The question is which strain along [0001] under uniaxial stress brings the transverse strain of Sc2AlN3 (P-3m1) to 0.133 %, with a tolerance of 0.030 %. It is answered with PBE calculations in GPAW 26.7.0. Only the following settings can be computed: -1.6, -0.8, +0.8 and +1.6 %.

The search begins at +1.6 %, which gives -0.240 %. The value so far is too low. Since a crystal that is stretched in one direction usually shrinks across it, the next setting is -0.8 %, which gives 0.133 %. This is within the tolerance, and the search ends here.